Target: an in-plane stress of 7.49 GPa for BaSrHf2O6 (P4/mmm), within 0.90 GPa. The setting varied is biaxial strain in the (001) plane, and each run uses PET-MAD-S 1.6+D3(BJ) in UPET 0.3.1. Runs can be performed only at -3, -1.5, +1.5 and +3 %.

A first run at -3 % yields -14.26 GPa.

So far the value is too low. It is known that more stretching needs more tensile stress. Accordingly, +1.5 % is tried next and gives 5.47 GPa.

Moving on in the same direction to +3 % gives 10.14 GPa.

The search ends without a match. The target of 7.49 GPa falls between the results for neighbouring settings +1.5 % and +3 %, yet both miss the tolerance. +1.5 % comes closest, with 5.47 GPa, and linear interpolation puts the target near +2.1 %.